## Search over biaxial strain in the (001) plane for a target density of LaY5O9 (Cm)

The question addressed is at which biaxial strain in the (001) plane the density of LaY5O9 (Cm) reaches 5.81 g/cm³, within 0.01 g/cm³. This is answered by PET-OMAD-S calculations in UPET. For this question, results can be obtained at -0.8, 0, +0.8 and +1.6 % only.

A first run was made at +0.8 %, giving 5.69 g/cm³. With the value so far being too low, the search is moved towards −0.8 %, because stretching a crystal usually lowers its density. This run gives 5.81 g/cm³. The tolerance is met, so the search is ended here.